# Tuning the electronic permittivity of CsBr (CsCl type) by share of Br replaced by Cl

The aim is to find the share of Br replaced by Cl at which the electronic permittivity of CsBr (CsCl type) reaches 3.07, within 0.01. This is determined by a series of PBEsol calculations in VASP. Within this study, a crystal can be evaluated at 0, 25, 50, 75 and 100 % only.

At 0 %, the initial calculation yields 3.18.

The first run lay at the limit of the available settings, and its value is too high. Of the settings left, 50 % is taken next. The result is 3.07.

The result lies within the tolerance, so the search is concluded.